Among 11 films that contain tin we look for a crystal whose ionisation energy is 4.820 eV to within 0.100 eV. Each candidate is calculated separately with r2SCAN, using VASP. Before these calculations, the structures had been relaxed with a different method, PBEsol.

The band gap of each candidate is known from earlier calculations and is listed below.

| candidate | crystal structure | film | band gap (eV) |
|---|---|---|---|
| HfSnS4(110) | Imma | 10.2 Å | 1.41 |
| SnSiO4(010) | Pc | 5.3 Å | 3.32 |
| SiGe4Sn(11-20) | P3m1 | 8.2 Å, H-capped | 1.26 |
| Zn2GeSn2O8(100) | C2/m | 10.4 Å | 2.42 |
| ZnSnSb2(110) | – | 9 Å, Sb at the surface | 0.18 |
| SnPb2TeSe2(100) | Imm2 | 8.7 Å | 0.78 |
| Si3Sn(100) | Pmma | 5.9 Å, H-capped | 1.47 |
| SnPbSe2(11-20) | R-3m | 8.5 Å | 1.01 |
| Ba2Sn(010) | Pnma | 11.1 Å | 0.38 |
| Sn2Sb2Te4Se(010) | Cm | 12.2 Å | 0.39 |
| Sn4Pb2Te3Se3(110) | P2/m | 7.6 Å | 0.68 |

The choice is guided by a trend seen in earlier results for films that contain tin: where the band gap is larger, the ionisation energy is mostly higher.

1. The search begins with Zn2GeSn2O8(100), and the result is 7.550 eV.
2. A candidate with a smaller band gap should bring the value down. The next one is Sn4Pb2Te3Se3(110), whose band gap is 0.68 eV, and it gives 4.985 eV.
3. Linear estimate from the last two results: the target should lie at a band gap near 0.57 eV. The closest remaining candidate is Sn2Sb2Te4Se(010), with 0.39 eV. Its result is 4.414 eV.

In all, three runs were made, with 4.820 eV as the aim. The results and the guiding rule narrow the band gap of the wanted crystal to the range from 0.39 eV to 0.68 eV. No candidate still untried lies in this range, so the search closes without a match. The best result was Sn4Pb2Te3Se3(110)'s, at 4.985 eV.